Here we go through 13 crystals of space group C2/m that contain carbon, calculating the density of one at a time with LDA in VASP, until one reaches 8.7 g/cm³ within 0.4 g/cm³. The known mean atomic mass of each candidate is given in the following table.

```
candidate	mean atomic mass (u)
Ta2MoC3	82
Mo6C5	58
Zr6CN5	52
Hf2CN	96
Ta3WC4	97
Si5C	25
Zr4Hf2C3N3	67
Hf2Ti3CN4	57
Hf6C5	103
Ta3Nb2C5	79
Zr2CN	52
Si3C	24
Zr2Hf4C3N3	81
```

For crystals of space group C2/m that contain carbon, earlier results suggest that the mean atomic mass and the density tend to rise together. That helps in choosing which candidate to try. The first candidate is Ta3Nb2C5, and its density comes out as 12.1 g/cm³. This is too high, so we go to a crystal with a lower mean atomic mass: Mo6C5, whose mean atomic mass is 58 u. It gives 8.8 g/cm³. So this is the crystal that matches the target of 8.7 g/cm³, and the search ends.